Searching films with (010) faces for a wanted ionisation energy

Let's search 10 films with (010) faces for one whose ionisation energy comes to 5.005 eV, within 0.100 eV, calculating one candidate at a time with PBE in Quantum ESPRESSO.

The table below lists the band gap of each candidate, known from earlier calculations.

| candidate | crystal structure | film | band gap (eV) |
|---|---|---|---|
| HfPbS3(010) | Pnma | 5.7 Å | 1.718 |
| Si6GeC(010) | Cm | 3.7 Å | 0.696 |
| Ga5AsP4(010) | Cm | 7.9 Å | 1.250 |
| GaInAsP(010) | Pmc2_1 | 7.2 Å | 1.080 |
| TiO2(010) | Pbca | 13.9 Å | 2.278 |
| YScInN3(010) | Imm2 | 7.1 Å | 1.200 |
| Mg2ZnO3(010) | C2/m | 9.1 Å | 1.527 |
| SrMgF4(010) | Cmc2_1 | 22.1 Å | 6.357 |
| CuBiTeSe(010) | Pmc2_1 | 8.7 Å | 0.197 |
| AlGaInP3(010) | Imm2 | 6.0 Å | 0.497 |

Here is what guides the choice: among films with (010) faces, a larger band gap mostly goes with a higher ionisation energy, going by earlier results. Starting with HfPbS3(010), we get an ionisation energy of 5.749 eV. The result exceeds the target, and the search turns to a smaller band gap. The choice is Si6GeC(010), at 0.696 eV, which yields 5.050 eV. That matches 5.005 eV, so the search ends here after two runs.